The aim is the strain along [11-20] under uniaxial stress at which GaAs (wurtzite) has a volume per atom of 22.97 Å³, within 0.02 Å³. Runs with PET-OMAD-S in UPET are used to find it. The available settings are limited to 0, +1.2, +2.4 and +3.6 %.

A first calculation at 0 % yields 22.71 Å³. So far the value was too low. The next setting, +1.2 %, lies on the side indicated by the fact that stretching a crystal usually gives it more volume. Its result was 22.84 Å³. A straight line through the last two runs reaches the target at about +2.4 %. The nearest available setting, +2.4 %, gives 22.97 Å³. With 22.97 Å³ at +2.4 %, the target of 22.97 Å³ is met after three runs.

The complete sequence of runs is given in the following table.

| strain (%) | volume per atom (Å³) |
|---|---|
| 0 | 22.71 |
| 1.2 | 22.84 |
| 2.4 | 22.97 |